### Adjusting biaxial strain in the (0001) plane to reach a set maximum zone-centre phonon frequency without LO shift for WMoSe2S2 (P3m1)

For WMoSe2S2 (P3m1), the biaxial strain in the (0001) plane giving a maximum zone-centre phonon frequency without LO shift of 426.94 cm⁻¹ within 0.90 cm⁻¹ is sought by calculation (SevenNet-l3i5+D3(BJ), SevenNet 0.13.0). Settings that can be run are limited to -2.4, -1.2, 0, +1.2 and +2.4 %.

Run 1, at 0 %, gives 422.21 cm⁻¹. With the value too low and only one run so far, the next run is at -1.2 %. It gives 427.22 cm⁻¹. The target was 426.94 cm⁻¹, and this result is within tolerance. Done.